Using LDA in VASP, we determined the biaxial strain in the (001) plane required for the volume per atom of ZrRu (CsCl type) to equal 17.1 Å³ within 0.1 Å³. Runs are available at -2.4, -1.2, 0, +1.2 and +2.4 % and at no other settings.

The search started at 0 %, where the value obtained was 16.6 Å³.

The next setting, +1.2 %, was selected on physical grounds: the value so far was too low, and stretching a crystal usually gives it more volume. This run gave 16.8 Å³.

A straight line through the last two points reaches the target at about +3.0 %. The nearest available setting is +2.4 %, which gave 17.1 Å³.

The result is within the tolerance, and no further runs were needed. In total the search took three runs.